Here we search for the biaxial strain in the (11-20) plane that brings the band gap of Zn5CdSeS5 (P3m1) to 1.32 eV within 0.02 eV, using PBE+D3 in SIESTA. The available settings are -2, -1, 0, +1 and +2 %, and no others can be used for a run.

The starting run at 0 % comes out at 1.47 eV. That is too high, and from a single run we cannot tell which way to go. A second run at -1 % gives 1.49 eV. That step took us the wrong way. At +2 %, on the opposite side, the result is 1.19 eV. A linear estimate from the last two runs puts the target near +0.7 %. We run at +1 %, the closest available setting, and get 1.33 eV. Since this lies within the tolerance, we stop here.